## Picking a crystal from crystals that contain nickel by its Young's modulus

In this example we had 12 crystals that contain nickel and wanted to find one with a Young's modulus of 155.8 GPa, within 2.0 GPa. We calculated the Young's modulus with EAM in LAMMPS, one candidate at a time. We began by looking up the mean nearest-neighbour distance of each candidate, which earlier calculations had already provided. These values are collected here.

```
candidate           mean nearest-neighbour distance (Å)
Co4Ni8PdPt (P2/m)                                2.4964
FeCoNi2 (Pmm2)                                   2.5040
Fe2CoNi3Pt2 (Pmmm)                               2.5393
Fe3Ni4Pt (P4/mmm)                                2.4833
Fe2CoNi3Pd2 (Pmm2)                               2.5288
Fe3NiPdPt (Amm2)                                 2.5571
Fe2Co3Ni3 (Pmc2_1)                               2.5031
CoNiCu2 (Cmmm)                                   2.5160
FeNi2Pt (Cmmm)                                   2.5206
Ni2PdPt (P4/mmm)                                 2.5961
Co3Ni2Pd5 (Cmmm)                                 2.6365
NiCuPt (P3m1)                                    2.5259
```

Among crystals that contain nickel, a larger mean nearest-neighbour distance had mostly gone together with a lower Young's modulus in earlier results. This pattern helped us decide which candidate to try. As the first candidate we took Fe2Co3Ni3. The result was 161.4 GPa. The result was above the target. We therefore picked FeNi2Pt, with a larger mean nearest-neighbour distance of 2.5206 Å, and got 155.8 GPa. Since this matched the target of 155.8 GPa closely enough, we had found the crystal we wanted.